The question was which of 12 crystals that contain selenium has a Fermi velocity of 9.580 ×10⁵ m/s, within 0.200 ×10⁵ m/s. The Fermi velocity had to be calculated with PW91 in GPAW for one candidate at a time. The mean atomic mass is already known for every candidate and is listed below:

```json
[
  {"candidate": "Cr2SeS", "structure": "P3m1", "mean atomic mass (u)": 53.76},
  {"candidate": "CdSe", "structure": "rock salt", "mean atomic mass (u)": 95.69},
  {"candidate": "ZnSe", "structure": "rock salt", "mean atomic mass (u)": 72.18},
  {"candidate": "GaSe", "structure": "NiAs type", "mean atomic mass (u)": 74.35},
  {"candidate": "TaPbSe2", "structure": "P-6m2", "mean atomic mass (u)": 136.52},
  {"candidate": "Ni2SeS", "structure": "P3m1", "mean atomic mass (u)": 57.10},
  {"candidate": "ScAgSe2", "structure": "P4/mmm", "mean atomic mass (u)": 77.69},
  {"candidate": "Mn2SeS", "structure": "P3m1", "mean atomic mass (u)": 55.23},
  {"candidate": "BiSe", "structure": "rock salt", "mean atomic mass (u)": 143.98},
  {"candidate": "YSe", "structure": "rock salt", "mean atomic mass (u)": 83.94},
  {"candidate": "TaCdSe2", "structure": "P-6m2", "mean atomic mass (u)": 112.83},
  {"candidate": "LaSe", "structure": "rock salt", "mean atomic mass (u)": 108.94}
]
```

The search was guided by a trend seen in earlier results for crystals that contain selenium, namely that a higher mean atomic mass mostly comes with a higher Fermi velocity.

Starting with YSe, I obtained a Fermi velocity of 8.123 ×10⁵ m/s.

The result being too low, the next candidate was LaSe, which has a higher mean atomic mass (108.94 u). It gave 6.498 ×10⁵ m/s.

The result for LaSe moved away from the target, against the rule of thumb, so the mean atomic mass is evidently not all that counts. I continued the search nonetheless. As the value was too low, I moved to BiSe, whose mean atomic mass of 143.98 u is higher. It gave 9.465 ×10⁵ m/s.

This is the crystal sought. The search took three runs in total.